The question is which of 12 crystals of three elements reaches a Young's modulus of 92.4 GPa within 10.0 GPa. Each candidate gets its own MACE-MPA-0 calculation in MACE.

The volume per atom of each candidate is known from earlier calculations:

| candidate | volume per atom (Å³) |
|---|---|
| HfCr3N4 (Cmmm) | 9.525 |
| Zr3Si3N8 (Imm2) | 12.070 |
| ZrSiO (P4/nmm) | 13.347 |
| ScBN2 (P4/mmm) | 9.228 |
| CaY2Se4 (spinel) | 31.394 |
| MgHg3Se4 (Pm) | 30.045 |
| Ti2NiRh (P4/mmm) | 14.307 |
| Co3MoGe4 (R3) | 13.339 |
| SrLaGa8 (C2/m) | 21.281 |
| VNiPt (Pmmm) | 13.184 |
| Co3Pt3Mo2 (Pmmm) | 13.764 |
| AgAuSb3 (C2) | 25.577 |

I rely on a trend seen in earlier results for crystals of three elements: those with a larger volume per atom mostly have a lower Young's modulus.

1. Starting with Co3MoGe4, I obtain a Young's modulus of 199.2 GPa.
2. Too high, so I move to a larger volume per atom and pick SrLaGa8 (21.281 Å³). The result is 57.7 GPa.
3. That is too low, so I take a crystal with a smaller volume per atom: Co3Pt3Mo2, with 13.764 Å³. It gives 332.1 GPa.
4. The result is too high. Next is Ti2NiRh, whose volume per atom is larger at 14.307 Å³, and it gives 89.8 GPa.

So this is the one, found after four runs.